# Searching films that contain nitrogen for a given electron affinity

The question is which of these 14 films that contain nitrogen has an electron affinity of 3.76 eV, within 0.10 eV. The electron affinity is calculated with PBEsol in VASP, one candidate at a time.

For each candidate, the band gap from earlier calculations is as follows.

| candidate | crystal structure | film | band gap (eV) |
|---|---|---|---|
| AlGaAsN(11-20) | P3m1 | 10.6 Å | 0.3 |
| Cs2NF(100) | – | 7 Å, Cs at the surface | 0.7 |
| InAlN2(11-20) | P3m1 | 8.3 Å | 1.0 |
| AlIn2N3(010) | Imm2 | 5.1 Å | 0.2 |
| Li4HN(001) | I4_1/a | 7.4 Å | 1.0 |
| AlGa2N3(10-10) | – | 8 Å, Al at the surface | 1.8 |
| Cd2Ge2As3N(110) | – | 8 Å, N at the surface | 0.5 |
| B4PN3(010) | Cm | 6.5 Å | 0.8 |
| ScAlGaN3(010) | Imm2 | 8.7 Å | 1.8 |
| YWN3(001) | C2/c | 8.7 Å | 1.6 |
| In4N3Cl3(010) | Cm | 7.6 Å | 0.2 |
| KSeCN(010) | Pbcm | 6.7 Å | 3.8 |
| YSc4InN6(110) | – | 9 Å, In at the surface | 0.4 |
| Al5Ga2In3N10(11-20) | – | 8 Å, Ga at the surface | 1.3 |

In earlier results for films that contain nitrogen, the band gap and the electron affinity mostly move in opposite directions. A larger band gap therefore points to a smaller electron affinity, and that guides the choice.

First up is YWN3(001). Its electron affinity comes out at 4.04 eV. Too high. The next candidate is AlGa2N3(10-10), whose band gap is larger at 1.8 eV, and it gives 3.68 eV. With this result inside the tolerance, the search is complete after two runs.